I wanted to know at which biaxial strain in the (001) plane the volume per atom of K2PtBr4 (P4/mmm) would come to 36.18 Å³, within 0.06 Å³. This was worked out with PBE calculations in GPAW 26.7.0. The only settings at which runs could be carried out were 0, +0.8, +1.6 and +2.4 %.

The first run, at +1.6 %, gave 36.58 Å³.

At this point the value was too high. From physics, stretching a crystal usually gives it more volume. Following this, 0 % was run next and gave 35.74 Å³.

A linear estimate from the last two runs put the target at about +0.84 %. The closest setting available was +0.8 %, and the run there gave 36.15 Å³.

This met the target of 36.18 Å³ within the tolerance, so the search was complete.

Every calculation mentioned so far is shown in the table below, listed in the order in which it was run.

```
strain (%),volume per atom (Å³)
1.6,36.58
0,35.74
0.8,36.15
```